**Pressure needed for a target band gap in WMoTe4 (P-6m2)**

The pressure giving WMoTe4 (P-6m2) a band gap of 0.864 eV (within 0.010 eV) is sought. Each run uses G0W0@PBEsol in VASP 6.6.1. Before the runs, all structures had been relaxed with rev-vdW-DF2. Runs are available only at 0, 1, 2 and 4 GPa.

First run at 0 GPa gives 1.012 eV. Result of the first run is above the target. That run already sat at the limit of the range, so the search can only move one way. 2 GPa gives 0.858 eV. The result is close enough to 0.864 eV. Search ends. Exactly 0.864 eV would lie near 1.92 GPa, interpolating between the runs.